## A crystal with a prescribed change in volume per atom from among niobium-doped crystals that contain nitrogen

Which of 13 niobium-doped crystals that contain nitrogen reaches a change in volume per atom of −0.444 %, within 0.080 %? To answer this, I computed the change in volume per atom of one candidate at a time with PBEsol in VASP. The following table gives the previously calculated distance to the site's neighbours for each candidate.

| candidate | crystal structure | defect | mean distance to neighbours (Å) |
|---|---|---|---|
| TaN | P-62m | Nb-doped, cell of 36 atoms | 2.05 |
| ZrN | rock salt | Nb-doped, cell of 32 atoms | 2.27 |
| TiVCN | R3m | Nb-doped, cell of 28 atoms | 2.14 |
| Hf3TiN4 | Pmmm | Nb-doped, cell of 32 atoms | 2.24 |
| Ti2CrN3 | P-3m1 | Nb-doped, cell of 24 atoms | 2.12 |
| ZrTi2N3 | P-3m1 | Nb-doped, cell of 24 atoms | 2.22 |
| Hf2TiCN2 | P-3m1 | Nb-doped, cell of 24 atoms | 2.23 |
| TaMo3N4 | P-6m2 | Nb-doped, cell of 32 atoms | 2.18 |
| WN | WC type | Nb-doped, cell of 36 atoms | 2.20 |
| Ta4CN | P-3m1 | Nb-doped, cell of 24 atoms | 2.18 |
| TiMoN2 | P-3m1 | Nb-doped, cell of 36 atoms | 2.15 |
| TaWMoN3 | P3m1 | Nb-doped, cell of 24 atoms | 2.21 |
| Hf2TiN3 | I4/mmm | Nb-doped, cell of 30 atoms | 2.23 |

Among niobium-doped crystals that contain nitrogen, a larger distance to the site's neighbours has in earlier calculations mostly gone together with a smaller change in volume per atom, and I relied on this to choose the next candidate.

The search opened with Nb-doped TiVCN, which yielded 1.205 %. With the result too high, I selected Nb-doped Hf3TiN4, which has a larger distance to the site's neighbours of 2.24 Å. It yielded −0.464 %. The crystal thus meets the criterion, and the search was complete after two runs.